At which biaxial strain in its plane does the band gap of ScInTe2S (single layer) come to 0.179 eV, within 0.010 eV? This question is answered here with PBEsol calculations in GPAW. Only the settings -1, 0, +1 and +2 % were available for the runs.

Starting at 0 %, the calculation returns 0.268 eV. This value is higher than the target, and to find out which way to go a second run was made at +1 %, which gives 0.357 eV.

From a linear estimate based on the last two runs, the target should be reached at about -1.0 %. Running at the nearest available setting, -1 %, gives 0.172 eV. This meets the target of 0.179 eV within the tolerance, which brought the search to an end.